Among 10 crystals of four elements, we look for one whose minimum direct gap comes to 2.50 eV, allowing 0.06 eV. The minimum direct gap is obtained with PBEsol in the unnamed plane-wave code, candidate by candidate.

For every candidate the formation energy is already known from earlier calculations. The table below collects these values.

```
candidate     structure  formation energy (eV/atom)
LaLuAl2O6        P4/nbm                      −3.330
NaLaZr2O6         Fm-3m                      −3.107
Cs2Pb2Br3Cl3       P4mm                      −1.473
Hf2SiSnO8          Immm                      −2.791
Li2WSnO6           P4/m                      −1.962
K2Ge2Pb2O7          P-3                      −1.635
ScAl2GaO6         P-3m1                      −2.893
ZrHfSi2O8         I-4m2                      −3.236
HfTiPb2O6          P4mm                      −2.474
CaHf2PbO6          Imm2                      −2.981
```

Previous results for crystals of four elements indicate that a higher formation energy mostly comes with a smaller minimum direct gap. Candidates are chosen with this in mind. We begin with CaHf2PbO6, which gives 3.44 eV. Being too high, the value points to a higher formation energy. Accordingly, Li2WSnO6 (−1.962 eV/atom) is calculated next, giving 2.51 eV. Since this falls within the tolerance, the search is complete and this crystal is the answer.